# Finding a crystal with a target band gap among crystals of space group R-3

Among 16 crystals of space group R-3, I looked for one with a band gap of 6.42 eV (within 0.20 eV), calculating candidates one by one with r2SCAN in GPAW 26.7.0. These values refer to structures relaxed beforehand with PBE. Each candidate's mean atomic mass, which was available beforehand, is given below.

\begin{tabular}{lr}
\hline
candidate & mean atomic mass (u) \\
\hline
Li2MgC2O6 & 14 \\
MgZrO3 & 33 \\
Ba2TaBiO6 & 76 \\
LiTaO3 & 47 \\
CaSnF6 & 34 \\
Si & 28 \\
Al3GaO6 & 25 \\
ZnSnO3 & 46 \\
CoCu5Sn6 & 91 \\
Li2NbBiO6 & 41 \\
ZnGeO3 & 37 \\
InTlF6 & 54 \\
CaSnB2O6 & 28 \\
Li2TaNbO6 & 38 \\
Cu5AgSn6 & 95 \\
ScAlGa2O6 & 31 \\
\hline
\end{tabular}

The choice of the next candidate is guided by earlier results for crystals of space group R-3, in which a higher mean atomic mass mostly coincided with a smaller band gap. Starting with Ba2TaBiO6, the result is 2.91 eV. Too low, so CaSnF6 was next, as its mean atomic mass of 34 u is lower. The result was 6.29 eV. The result agrees with 6.42 eV, which identifies this crystal as the one sought.